# On locating a prescribed band gap among crystals of space group I-4 that contain arsenic

The following question is considered: which of 13 crystals of space group I-4 that contain arsenic has a band gap of 0.243 eV, within 0.050 eV? The band gap is obtained with PBEsol in VASP 6.6.1, one candidate after another. The table below lists the volume per atom of the candidates, as obtained in earlier calculations.

| candidate | volume per atom (Å³) |
|---|---|
| Ca2TiGeAs4 | 24.4 |
| Ga4InAsP4 | 21.6 |
| Al4GaAs4P | 22.4 |
| MgCdGe2As4 | 24.8 |
| ZnCdSnPbAs4 | 27.2 |
| ZnCdPb2As4 | 27.9 |
| ZnAgAsO4 | 14.6 |
| GaInCdSiAs4 | 24.5 |
| ZnCdSn2As4 | 26.5 |
| AlAsS4 | 23.3 |
| MgIn2SnAs4 | 27.9 |
| Mg2GeSnAs4 | 26.1 |
| MgSi2GeAs4 | 23.1 |

Earlier results for crystals of space group I-4 that contain arsenic show that those with a larger volume per atom mostly have a smaller band gap. This is used to guide the choice of candidates. The first candidate is ZnCdSn2As4, for which a band gap of 0.000 eV is obtained. A crystal with a smaller volume per atom is needed because the last value is too low. The choice falls on GaInCdSiAs4 (volume per atom 24.5 Å³), which gives 0.245 eV. This crystal is therefore the one that was sought, and the search ends.